The aim is a band gap of 4.387 eV for Ba3SrI4O2 (Cm), with a tolerance of 0.005 eV. The required strain along [010] under uniaxial stress is located by a series of HSE06@PBE calculations in GPAW. The geometries used here had been obtained beforehand by relaxation with PBE. The settings considered here are restricted to -3.6, -2.4, -1.2 and 0 %.

A first calculation at 0 % gives 4.364 eV. The first calculation used the setting at one end of the range and gave a value below the target. The search was accordingly restricted to the remaining side, where -2.4 % yielded 4.386 eV. This lies within the tolerance, and the search was concluded after two runs.